The question here is at which strain along [0001] under uniaxial stress the volume per atom of MnTe (NiAs type) comes to 22.736 Å³, to within 0.020 Å³. Calculations with PBE in GPAW are used to find it. We are restricted here to a fixed set of settings, namely -4.5, -3, -1.5 and 0 %.

At -1.5 %, the first calculation yields 23.022 Å³.

The result is too high. Physics helps with the next choice here: stretching a crystal usually gives it more volume. Following this, we move to -4.5 %, which gives 22.743 Å³. That lies close enough to the target of 22.736 Å³, and the search is complete after two runs.